Which of these 8 crystals of four elements reaches an effective electron mass of 0.786 mₑ within 0.030 mₑ? Running them in turn with RPBE+D3 in GPAW. Relaxation was done separately, with PBE+D3(BJ). Below is the minimum direct gap for every candidate, taken from earlier calculations.

| candidate | minimum direct gap (eV) |
|---|---|
| Ga2In2TeSe3 (P3m1) | 0.3 |
| BiSbI3Cl3 (P3) | 2.3 |
| Ga4In4Se5S3 (P3m1) | 0.7 |
| AlBAsN (P-6m2) | 0.6 |
| InBAsN (P-6m2) | 0.7 |
| GaSbI3Cl3 (P3) | 2.0 |
| InSbI3Cl3 (P3) | 2.2 |
| GaBAsN (P-6m2) | 0.7 |

For crystals of four elements, a larger minimum direct gap mostly goes with a larger effective electron mass. That is from earlier results. We use it to pick the next candidate.

Ga2In2TeSe3 first. Result: 0.082 mₑ. Too low a result points to a larger minimum direct gap, and InSbI3Cl3, at 2.2 eV, is calculated next, yielding 0.781 mₑ. This is the crystal we were looking for. The search ends.